**Strain along [1-100] under uniaxial stress needed for a chosen minimum direct gap in Ga2TeSe (P-6m2)**

I look for the strain along [1-100] under uniaxial stress that gives Ga2TeSe (P-6m2) a minimum direct gap of 0.67 eV, within 0.01 eV. Method: HSE06@PBE, run in GPAW 26.7.0. The geometries come from an earlier PBE+D3(BJ) relaxation. Only -1.6, -0.8, 0 and +0.8 % can be computed, so I stay with those.

First run, at 0 %: 0.75 eV. The result is too high. With only one point I do not know which way to move, so I run +0.8 %: 0.68 eV. That is within the tolerance, so I stop here.